For TiO2 (P4_2/mnm), we search for the biaxial strain in the (100) plane that gives a maximum zone-centre phonon frequency without LO shift of 786 cm⁻¹ within 2 cm⁻¹, calculating each setting with PBE in VASP 6.6.1. Keep in mind that calculations are available only at -3, -1.5, 0, +1.5 and +3 %, so the answer has to be one of these settings.

We start at 0 % and obtain 769 cm⁻¹. This is too low, and one run does not tell us which way to go. A second run at +3 % gives 743 cm⁻¹. The linear estimate through the last two runs is about -2.0 %. At -1.5 %, the nearest setting available, the result is 779 cm⁻¹. Fitting a straight line to the last two results suggests -2.4 %. Rounding to the nearest available setting, we run -3 % and get 786 cm⁻¹. That is within the tolerance, which ends the search after four runs.